## Finding the share of Os replaced by Co that gives AlOs (CsCl type) a chosen longitudinal speed of sound

The task is to find the share of Os replaced by Co that brings the longitudinal speed of sound of AlOs (CsCl type) to 6.8 km/s, within 0.1 km/s. Each run is a PBEsol calculation in VASP. Only the settings 0, 25, 50, 75 and 100 % are open to us.

We begin at 50 %. The result is 6.2 km/s. Too low so far. We cannot yet tell which way to move. The second run, at 25 %, yields 5.8 km/s. We moved in the wrong direction. The next setting, 100 %, lies on the other side. The result is 7.5 km/s. Draw a straight line through the last two results. It meets the target near 69 %. We run the nearest setting, 75 %, and get 6.8 km/s. The result is close enough to 6.8 km/s. The search is complete after four runs.

All runs so far are collected below in the order in which they were carried out.

```
share replaced (%)  longitudinal speed of sound (km/s)
50                                                 6.2
25                                                 5.8
100                                                7.5
75                                                 6.8
```